Which pressure brings CsPbI3 (cubic perovskite) to the target change in volume per atom?

Here we search for the pressure at which the change in volume per atom of CsPbI3 (cubic perovskite) equals -12.62 % to within 0.50 %, using PET-MAD-S 1.6+D3(BJ) in UPET. The settings we can compute are limited to 1, 2, 3 and 4 GPa.

The first run, at 2 GPa, gives -9.20 %.
The value is too high. With a single run we cannot yet tell the direction, so the next run is at 4 GPa, which gives -15.05 %.
From a straight line through the two latest points, the target should lie near 3.2 GPa. At 3 GPa, the nearest available setting, we get -12.40 %.
That is inside the tolerance for a target of -12.62 %, so we stop after three runs.